In this part we want to find the biaxial strain in the (111) plane at which the strain normal to the plane of Fe5Co3 (Im-3m) reaches 1.04 %, within 0.20 %. To answer this we ran calculations with CHGNet 0.3.0 in the chgnet package. The calculations could be done at -3, -1.5, +1.5 and +3 % only.

The first run, at -3 %, gives 1.89 %. Since a crystal that is stretched in a plane usually gets thinner across it and our value was too high, it made sense to try +1.5 % next. That run gave -0.84 %. From a straight line through the last two runs we expect the target at about -1.6 %. The nearest setting is -1.5 %, giving 0.95 %. That is within the tolerance, so the search stops here.